## Searching yttrium vacancies for a target defect formation energy

This search covered 12 yttrium vacancies and sought a defect formation energy of 11.769 eV, within 0.400 eV. Each candidate was calculated individually with MACE-MPA-0+D3(BJ) using MACE.

The maximum shift of a host atom of each candidate, known from earlier calculations, is listed below.

| candidate | crystal structure | defect | max. shift of a host atom (Å) |
|---|---|---|---|
| YN | P6_3/mmc | Y vacancy, cell of 47 atoms | 0.32 |
| YNbO4 | C2/c | Y vacancy, cell of 23 atoms | 0.40 |
| YTaO4 | P2/c | Y vacancy, cell of 23 atoms | 0.81 |
| LaYAl2O6 | Imm2 | Y vacancy, cell of 39 atoms | 0.35 |
| YGaN2 | P-4m2 | Y vacancy, cell of 31 atoms | 0.30 |
| YInO3 | R32 | Y vacancy, cell of 29 atoms | 0.30 |
| Y2InN3 | Immm | Y vacancy, cell of 29 atoms | 0.19 |
| Y2SiGeO7 | Cm | Y vacancy, cell of 32 atoms | 0.80 |
| Y2Sc2AlN5 | R3m | Y vacancy (site 2 of 2), cell of 29 atoms | 0.15 |
| Y2TaNbO8 | C2 | Y vacancy (site 2 of 2), cell of 23 atoms | 0.80 |
| Y2O3 | R-3c | Y vacancy, cell of 29 atoms | 0.34 |
| YAl3O6 | R3 | Y vacancy, cell of 39 atoms | 0.18 |

Among yttrium vacancies, a larger maximum shift of a host atom had mostly gone with a higher defect formation energy in earlier results, and this was used to select the next candidate.

For the Y vacancy in YNbO4, calculated first, the defect formation energy came out as 14.724 eV. This result was too high, so a crystal with a smaller maximum shift of a host atom was taken next: the Y vacancy in Y2InN3, with 0.19 Å, gave 7.165 eV. A linear estimate based on the last two results gave a maximum shift of a host atom of about 0.32 Å. The candidate the Y vacancy in YN, with 0.32 Å, was closest and resulted in 3.844 eV. The result for the Y vacancy in YN moved away from the target, contrary to the rule of thumb, so the maximum shift of a host atom did not determine the outcome alone. The search continued. As the result was too low, the Y vacancy in LaYAl2O6 followed, with a larger maximum shift of a host atom of 0.35 Å. It gave 11.879 eV. The result met the target of 11.769 eV within the tolerance, and this crystal was taken as the one sought.